Which share of As replaced by P gives Al2SbAs (Pmm2) the wanted lattice parameter b

Runs with PET-OMat-S in UPET 0.3.1 determine at which share of As replaced by P the lattice parameter b of Al2SbAs (Pmm2) equals 12.53 Å, within 0.01 Å. We can run calculations only at 0, 33.3, 66.7 and 100 %.

We start at 33.3 % and obtain 12.67 Å.

The value lies above the target. A single run gives no direction, so we try 66.7 % next and obtain 12.58 Å.

The last two runs, joined by a straight line, point to roughly 85 %. At 100 %, the nearest available setting, the result is 12.53 Å.

That is within the tolerance, which ends the search after three runs.